Finding the biaxial strain in the (0001) plane that gives SnS2 (CdI2 type) a chosen band gap

We want to know the biaxial strain in the (0001) plane at which SnS2 (CdI2 type) has a band gap of 2.632 eV, to within 0.020 eV. The runs below were done with PBE0 in PySCF 2.15.1. Before these calculations, all structures had been relaxed with PBE+D3(BJ). Keep in mind that runs exist for -0.8, 0, +0.8 and +1.6 % only.

A first calculation at +0.8 % yields 2.585 eV. That is too low, and one run alone does not show which way to go, so a second run is made at -0.8 %. It gives 2.787 eV. With the target somewhere between the results at -0.8 % and +0.8 %, the next run goes to 0 % and gives 2.675 eV. The closest result is 2.675 eV, obtained with 0 %. That setting and its neighbour form the pair 0 % and +0.8 %, whose results bracket 2.632 eV without either falling within the tolerance. A straight line between them meets the target at approximately +0.38 %.